Calculations at the MACE-MPA-0 level in MACE 0.3.16 are used here to find at which biaxial strain in the (100) plane the density of ZrHfO4 (P-4m2) equals 8.273 g/cm³, within 0.030 g/cm³. For now, the runs are limited to the settings -3, -1.5, 0, +1.5 and +3 %.

A first run at 0 % comes out at 8.007 g/cm³.

Our value at this stage is too low, and stretching a crystal usually lowers its density. The next setting is therefore -3 %, with a result of 8.277 g/cm³.

That is close enough to 8.273 g/cm³, and the search stops after two runs.

For exactly 8.273 g/cm³, the interpolated setting is about -2.96 %.